Locating the share of I replaced by Te at which SbSeI (Pnma) reached the desired lattice parameter b

In this section, the share of I replaced by Te was sought at which the lattice parameter b of SbSeI (Pnma) reached 4.1007 Å to within 0.0030 Å. The runs were made with MACE-MPA-0+D3(BJ) in MACE. No settings other than 0, 8.33, 12.5 and 25 % could be used for the runs.

The search began at 12.5 %, where the value came out at 4.1436 Å. As the result lay above the target and the direction was not yet known, a second run was made at 25 %. This gave 4.0992 Å. With this value inside the tolerance, the search was complete after two runs.